**Which of the films that contain lanthanum reaches the wanted ionisation energy?**

This page follows a search among 10 films that contain lanthanum for an ionisation energy of 4.6 eV, within 0.1 eV. Each candidate gets its own PBE0@PBE calculation in GPAW 26.7.0. The crystal structures used here are relaxed beforehand with PBE.

Previous calculations supply the band gap for all candidates. We list them here.

| candidate | crystal structure | film | band gap (eV) |
|---|---|---|---|
| LaNbSi2O8(100) | I-4m2 | 3.5 Å | 4.16 |
| LaNO4(110) | I4_1/amd | 5.0 Å | 5.65 |
| LaLu2YO6(11-20) | – | 8 Å, Y at the surface | 4.92 |
| NaLaSeO(11-20) | R3m | 16.0 Å | 3.25 |
| BaLaGaO4(100) | I4mm | 4.0 Å | 4.71 |
| La2SO2(11-20) | P-3m1 | 6.1 Å | 4.09 |
| KLaPdO3(100) | C2/m | 6.5 Å | 2.82 |
| LaLuO3(11-20) | – | 8 Å, La at the surface | 5.06 |
| LaNbO4(001) | I4_1/a | 8.8 Å | 6.67 |
| LaYO3(010) | P2_1/m | 5.7 Å | 4.64 |

Earlier results for films that contain lanthanum suggest a rule of thumb. If the band gap is larger, the ionisation energy is mostly higher as well, and this steers the search.

We begin with LaYO3(010) and obtain an ionisation energy of 5.4 eV. The result is too high. Next comes LaNbSi2O8(100), whose band gap is smaller at 4.16 eV, and it yields 8.3 eV. For LaNbSi2O8(100), the value goes the wrong way, which shows that the band gap is not all that counts. We need a lower result, so we take NaLaSeO(11-20), with a smaller band gap of 3.25 eV. The calculation gives 4.9 eV. A straight line through the last two results puts the target at a band gap of about 3.17 eV. Of the crystals left, KLaPdO3(100) comes nearest, with 2.82 eV. It gives 4.6 eV. This crystal meets the target of 4.6 eV, so the search ends after four runs.